Setting the volume per atom of Mg5ZnO6 (C2/m) by varying the biaxial strain in the (001) plane

The biaxial strain in the (001) plane at which the volume per atom of Mg5ZnO6 (C2/m) reaches 9.20 Å³, within 0.02 Å³, is sought by calculations with PBEsol+D3 in SIESTA. No settings other than -3, -2, -1 and 0 % were considered in the runs.

A first run at 0 % gives 9.35 Å³.
The result is too high, and stretching a crystal usually gives it more volume. The next setting is therefore -2 %, for which 9.06 Å³ is obtained.
Linear estimation from the last two results gives about -1.0 %. At -1 %, the nearest setting available, 9.20 Å³ is obtained.
The target is thus met within the tolerance after three runs.